We ask which of 14 films that contain oxygen has an ionisation energy of 6.203 eV, within 0.200 eV, and calculate the ionisation energy one candidate at a time with PBEsol+U in SIESTA. Before these calculations, we relax the crystal structures with PBEsol.

Each candidate already has a calculated band gap, shown in the table.

| candidate | crystal structure | film | band gap (eV) |
|---|---|---|---|
| TiSnO4(100) | Pmn2_1 | 9.2 Å | 1.362 |
| ScInCu2O4(010) | C2/m | 4.9 Å | 0.857 |
| AlInCu2O4(11-20) | P-3m1 | 4.6 Å | 0.613 |
| Li2MnO2(0001) | P-3m1 | 10.5 Å | 1.893 |
| AlCuO2(100) | Pna2_1 | 13.0 Å | 1.102 |
| TiGe2O6(001) | C2 | 17.3 Å | 3.880 |
| Cu2O(111) | Pn-3m | 4.9 Å | 1.088 |
| TiO2(001) | Pnma | 9.0 Å | 2.995 |
| TiSiO4(100) | Cmmm | 6.2 Å | 3.603 |
| MgTi2O5(001) | Cmcm | 15.0 Å | 2.742 |
| ZrTiO4(010) | P2/c | 10.2 Å | 3.393 |
| Cs2CuAuO2(010) | C2/m | 8.7 Å | 1.294 |
| HfTiO4(100) | Pmn2_1 | 3.9 Å | 4.488 |
| BaSrTiSnO6(100) | I-4 | 11.3 Å | 2.448 |

Earlier results for films that contain oxygen show that those with a larger band gap mostly have a higher ionisation energy. This guides the choice of candidates.

For AlInCu2O4(11-20), the first candidate, we obtain an ionisation energy of 4.843 eV.

Too low. The next candidate, TiSnO4(100), has a larger band gap (1.362 eV) and yields 6.194 eV.

This crystal is the one the search looks for, so it ends here.